Finding the biaxial strain in the (0001) plane that gives BeO (wurtzite) a target mean nearest-neighbour distance

Here I determine, with PBE calculations in SIESTA 5.4.2, the biaxial strain in the (0001) plane at which BeO (wurtzite) has a mean nearest-neighbour distance of 1.6572 Å within 0.0003 Å. I could only run the calculations at -1, -0.5, 0, +0.5 and +1 %.

My first run is at 0 % and yields 1.6544 Å.

The last result was too low. Since stretching a crystal usually moves its atoms apart, the target lies toward +0.5 %, and that run gave 1.6571 Å. This is within the tolerance, so I stopped after two runs.